Below, 11 films with (010) faces are examined one at a time until one has an ionisation energy within 0.07 eV of 5.65 eV. Each ionisation energy is calculated with HSE06 in VASP. The crystal structures were relaxed beforehand with a different method, r2SCAN. Earlier calculations provide the band gap for all candidates. They are collected here.

```
candidate	crystal structure	film	band gap (eV)
RuAs4(010)	P2_1/c	7.6 Å	0.416
Sn2Te5(010)	C2/m	4.3 Å	1.607
CuAgS(010)	Cmcm	10.1 Å	1.302
HfTiS4(010)	Cmmm	8.4 Å	1.327
OsP2(010)	Pnnm	14.7 Å	1.240
Pb4Te2SeS(010)	C2/m	6.6 Å	0.396
Zn5Te4Se(010)	Cm	6.4 Å	2.438
HfGeN2O(010)	Cc	12.3 Å	2.982
Al3GaIn2As3P3(010)	Cm	18.2 Å	1.803
Na3In2CoO6(010)	C2/m	14.1 Å	2.895
TiO2(010)	Pbca	4.6 Å	5.006
```

For films with (010) faces, earlier results suggest that a larger band gap usually comes with a higher ionisation energy, and the search follows this.

First we calculate Zn5Te4Se(010), which gives 5.83 eV.

The value is too high, which points to a smaller band gap. The next choice, Al3GaIn2As3P3(010) at 1.803 eV, yields 5.66 eV.

So this is the crystal that was looked for, and no further candidates need to be checked.